For In5As4P (I-4), the biaxial strain in the (001) plane was sought at which the strain normal to the plane equals -2.36 % to within 0.20 %, using the unnamed plane-wave code with r2SCAN+D3(BJ)-ATM. Only the settings -2, -1, +1 and +2 % can be used for the runs.

At -2 %, the first calculation yielded 2.19 %. Because a crystal that is stretched in a plane usually gets thinner across it, a result that is too high indicates on which side the next setting lies. +1 % was therefore run, giving -1.12 %.

A linear estimate from the last two results places the target near +2.1 %. The closest available setting is +2 %, which gave -2.27 %. With this result inside the tolerance, the search was concluded after three runs.